# Locating the strain along [100] under uniaxial stress at which LiScAs2O7 (C2) attains a given uniaxial stress

A series of PBEsol calculations in VASP 6.6.1 was undertaken to establish the strain along [100] under uniaxial stress at which the uniaxial stress of LiScAs2O7 (C2) lies within 0.2 GPa of 2.3 GPa. The runs are restricted to -2.4, -1.2, +1.2 and +2.4 %, and no other settings are available.

The initial run was made at +1.2 % and produced 1.1 GPa. Because more stretching needs more tensile stress, a value that is too low indicates which side of the range to pursue. The run at +2.4 % was chosen on that basis and yields 2.2 GPa. This lies within the tolerance of the target, and the search is concluded after two runs.